**Target density for SiGe9 (I-4m2): search over biaxial strain in the (001) plane**

For SiGe9 (I-4m2), the biaxial strain in the (001) plane giving a density of 4.954 g/cm³ within 0.020 g/cm³ is located by calculations with r2SCAN in VASP 6.6.1. Runs can be performed at -2.4, -1.2, 0, +1.2 and +2.4 %, and at no other setting.

A first calculation at 0 % gives 5.030 g/cm³. It is known that stretching a crystal usually lowers its density. As the value was too high, the search moved to +2.4 %, and the result was 4.882 g/cm³.

Linear estimation from the last two runs places the target near +1.2 %. The closest available setting, +1.2 %, gives 4.953 g/cm³. The deviation from the target is within the tolerance. The search therefore ends.